## Screening crystals that contain sodium for a target Young's modulus

The task is to find, among 9 crystals that contain sodium, a crystal whose Young's modulus is 31 GPa to within 3 GPa. The Young's modulus is computed with AM05 in VASP 6.6.1, one crystal after another.

The table below lists the mean nearest-neighbour distance for each candidate, taken from earlier calculations.

| candidate | mean nearest-neighbour distance (Å) |
|---|---|
| NaBr (P6_3/mmc) | 2.916 |
| NaBr (NiAs type) | 3.033 |
| NaBr (rock salt) | 3.000 |
| NaCu2 (cubic Laves) | 2.670 |
| NaLiSe (half-Heusler) | 2.800 |
| NaPt2 (cubic Laves) | 2.794 |
| NaHO (Cmcm) | 1.424 |
| NaLi2AgSe2 (P-4m2) | 2.717 |
| NaHO (P2_1/m) | 1.424 |

Previous results for crystals that contain sodium indicate that the Young's modulus is mostly lower when the mean nearest-neighbour distance is larger. That helps us choose among the candidates.

Our first candidate, NaBr (P6_3/mmc), gives 12 GPa.

The result is below target, so NaLi2AgSe2, with a smaller mean nearest-neighbour distance of 2.717 Å, is next. It gives 39 GPa.

Drawing a straight line through the last two results, we expect the target at a mean nearest-neighbour distance of roughly 2.776 Å. We take NaPt2 (2.794 Å) and obtain 197 GPa.

Here the trend breaks down: NaPt2 ends up further from the target. We keep in mind that the mean nearest-neighbour distance is only a rough guide and continue. To bring the value down, the next candidate is NaLiSe, with a larger mean nearest-neighbour distance of 2.800 Å. It gives 32 GPa.

We have found the crystal we were looking for, after four runs.